A series of PET-OMat-S calculations with UPET was used to identify the biaxial strain in the (010) plane at which the density of MgSiN2 (Pna2_1) comes to 2.989 g/cm³, within 0.007 g/cm³. Calculations are available only at the following settings: -1.2, 0, +1.2 and +2.4 %.

We began at 0 %, which yields 3.075 g/cm³. Because stretching a crystal usually lowers its density, a value that is too high indicates on which side the target lies. The next run was therefore made at +2.4 % and yielded 2.985 g/cm³. The tolerance is thus satisfied, and the search terminates after two runs. By interpolation, the setting that would give exactly 2.989 g/cm³ is estimated at about +2.29 %.